# Searching crystals of four elements for a given formation energy

Among 11 crystals of four elements, I searched for a formation energy of -2.332 eV/atom within 0.080 eV/atom, running PBE in CP2K for one candidate at a time.

The table lists the volume per atom for each candidate, from previous calculations.

```
candidate           volume per atom (Å³)
Al2InAsP2 (Cm)                     23.50
AlGaIn3Sb5 (Pm)                    34.19
CsPbICl2 (Pmmm)                    43.26
ScZnInO4 (R3m)                     13.14
Sr2Ge2As3Cl3 (Cm)                  28.08
CoPtRuSi6 (Cmcm)                   14.77
ZrTi3Si4Ge4 (C2)                   15.95
Ge2SnTe2Se (Cm)                    28.79
Al8Sb4As3P (I-4m2)                 26.48
Na4NbSbAs4 (I222)                  29.48
ZrSi2GeO8 (Pm)                      9.72
```

Earlier results for crystals of four elements show that those with a larger volume per atom mostly have a higher formation energy. That guides the choice here. The first run, for ZrTi3Si4Ge4, gives -0.450 eV/atom. That is above target. Next is ZrSi2GeO8, with a smaller volume per atom of 9.72 Å³. Result: -2.360 eV/atom. That is close enough to -2.332 eV/atom to be within the tolerance, so this crystal is the one sought.